To find the biaxial strain in the (110) plane that brings the density of ZrSiS (P4/nmm) to 5.146 g/cm³ (within 0.010 g/cm³), a series of r2SCAN calculations was run in VASP. Only the following settings can be checked: -3, -2, -1 and 0 %.

A first calculation at 0 % returns 4.904 g/cm³. The value so far is too low. Since stretching a crystal usually lowers its density, the next run moves to −2 %, which gives 5.061 g/cm³.

From the last two points, a linear estimate places the target at about −3.1 %. The run at −3 %, the closest setting, returns 5.142 g/cm³. Since this is within tolerance, the search ends after three runs.